Searching among crystals of space group P4/mmm for a chosen longitudinal speed of sound

To find which of 11 crystals of space group P4/mmm reaches a longitudinal speed of sound of 5.21 km/s within 0.10 km/s, candidates are calculated in turn with PET-OMAD-S in UPET 0.3.1.

Previous calculations supply the volume per atom of all candidates, as shown in the table below.

\begin{tabular}{lr}
\hline
candidate & volume per atom (Å³) \\
\hline
Ti2AlCu & 14.696 \\
ZnNiAu2 & 14.306 \\
ZnNiCu2 & 11.402 \\
Li4SeS & 16.253 \\
Al2CoRu & 12.268 \\
AgRu3 & 14.150 \\
RhRu & 13.402 \\
Sc2GaCu & 17.460 \\
TiAlMo2 & 15.316 \\
RbLiH2 & 18.908 \\
RhRe & 13.939 \\
\hline
\end{tabular}

Previous work on crystals of space group P4/mmm indicates that a larger volume per atom usually accompanies a lower longitudinal speed of sound. This relation helps decide which candidate to try next.

1. Starting with ZnNiAu2, we obtain 3.88 km/s.
2. The result lies below the target, so the next choice is ZnNiCu2, with a smaller volume per atom of 11.402 Å³. This gives 5.18 km/s.

That value is close enough to the target of 5.21 km/s, so this crystal is the one sought.